For Al2Ga3InP6 (Cm), the biaxial strain in the (100) plane is varied until the mean nearest-neighbour distance equals 2.3815 Å within 0.0007 Å. Each run uses PET-OMAD-S in UPET. Runs are possible only at the following settings: 0, +0.8, +1.6 and +2.4 %.

The first run, at +0.8 %, gives 2.3745 Å. The current value is too low. Since stretching a crystal usually moves its atoms apart, the next run moves to +2.4 %, which gives 2.3818 Å. The value is within the tolerance. The search ends.